Calculations with LDA in the unnamed code are used to find the biaxial strain in the (0001) plane at which AlCu (WC type) attains a density of 5.876 g/cm³, to within 0.009 g/cm³. Calculations are available only at the settings 0, +0.8, +1.6 and +2.4 %.

Starting at +2.4 %, the calculation returns 5.694 g/cm³. Physical reasoning fixes the next step. The present value is too low, and stretching a crystal usually lowers its density, so the search continues with +1.6 %, giving 5.752 g/cm³. A linear estimate from the last two results places the target near −0.11 %. The closest setting available, 0 %, yields 5.872 g/cm³. With the result inside the tolerance, the search is complete after three runs.

The table below collects the runs described above in chronological order.

| strain (%) | density (g/cm³) |
|---|---|
| 2.4 | 5.694 |
| 1.6 | 5.752 |
| 0 | 5.872 |